The strain along [0001] under uniaxial stress required for a target birefringence of GaCuO2 (R-3m)

The birefringence of GaCuO2 (R-3m) should reach -0.3061, within 0.0009. The strain along [0001] under uniaxial stress needed for this is found from LDA calculations in the unnamed plane-wave code. Calculations are available only at the following settings: -0.8, 0, +0.8 and +1.6 %.

At -0.8 %, the first run yields -0.3161. Since the first run sat at the edge of the available settings and fell short, the next run uses 0 % from the remaining side. The result is -0.3111. By a linear estimate, the target lies at about +0.80 %. The next run uses the nearest available setting, +0.8 %, and gives -0.3055. This is within the tolerance, which ends the search after three runs.